Which share of V replaced by W brings the volume per atom of VIr (Cmmm) to 15.456 Å³, within 0.080 Å³, was established by successive BEEF-vdW calculations with VASP 6.6.1. Calculations are available only at 0, 25, 50, 75 and 100 %, so the search is confined to these settings.

The search begins at 25 %, where the value is 14.324 Å³. The result lies below the target. To find out which way to go, a further run at 0 % was performed, which gives 13.883 Å³. A linear estimate based on the two most recent runs places the target near 89 %, so the next calculation is made at 100 %, the closest available setting. It yields 15.425 Å³. This is close enough to the target of 15.456 Å³, and the search ended after three runs.